The aim is to find the pressure at which SnS2 (P6_3mc) has a density of 4.995 g/cm³, within 0.040 g/cm³. Method: rev-vdW-DF2 in Quantum ESPRESSO 7.5. The search is limited to 0, 2, 4, 6 and 8 GPa, as runs at other settings are not possible.

At 0 GPa the result is 4.371 g/cm³.
So far the result is too low. Because pressure raises the density, the search moves to 2 GPa, which gives 4.633 g/cm³.
The last two results, joined by a straight line, hit the target at about 4.8 GPa. A run at 4 GPa, the nearest setting, gives 4.817 g/cm³.
By a straight line through the last two points, the target lies at about 5.9 GPa. 6 GPa is the nearest setting and gives 4.968 g/cm³.
This is within the tolerance of the target, so the search ends.